Which of 13 crystals that contain lutetium has a band gap of 3.140 eV, within 0.200 eV? Candidates were calculated one at a time using HSE06 in VASP. The crystal structures had been relaxed with r2SCAN beforehand. The mean atomic mass was known for each candidate in advance:

| candidate | mean atomic mass (u) |
|---|---|
| Lu2Zr2O7 (Fd-3m) | 58.58 |
| LuSc2BiO6 (P4/mmm) | 56.99 |
| Lu2BeP2S (P-6m2) | 75.49 |
| LuTi2BiO6 (P4/mmm) | 57.57 |
| LaLuS3 (Pnma) | 82.01 |
| LuPb2AsO6 (P4/mmm) | 76.03 |
| LaLuYScO6 (R3) | 54.37 |
| LuScAl2O6 (P2_1/c) | 36.99 |
| La3Lu4ScS12 (Pm) | 77.31 |
| LaLu2AlO6 (Pmn2_1) | 61.18 |
| LuSc2AlO6 (P-6m2) | 38.79 |
| LuScO3 (R-3c) | 53.58 |
| LuYV2O8 (I-4) | 41.15 |

The candidates were ordered using a trend found in earlier results for crystals that contain lutetium: those with a higher mean atomic mass mostly had a smaller band gap. Lu2Zr2O7 was calculated first. Its band gap came out at 3.872 eV. The value was above the target. LaLu2AlO6 followed, with a higher mean atomic mass of 61.18 u, and yielded 5.206 eV. LaLu2AlO6 did not follow the rule of thumb: its result moved away from the target. The mean atomic mass alone was therefore not decisive, and further candidates were calculated. Since the value exceeded the target, La3Lu4ScS12 was chosen for its higher mean atomic mass of 77.31 u. The result was 3.058 eV. This crystal fulfilled the target, 3.140 eV, and the search ended after three runs.